For CuPd (CsCl type), we look for the biaxial strain in the (111) plane at which the density comes to 10.88 g/cm³, allowing a deviation of 0.01 g/cm³. Each run uses PBEsol in CP2K. Calculations are available only at the following settings: -1.5, -1, -0.5 and 0 %.

A first calculation at 0 % returns 10.74 g/cm³.

Physics tells us that stretching a crystal usually lowers its density. With the current value too low, the search moves to −1 %, which gives 10.88 g/cm³. This is within the tolerance, so the search ends.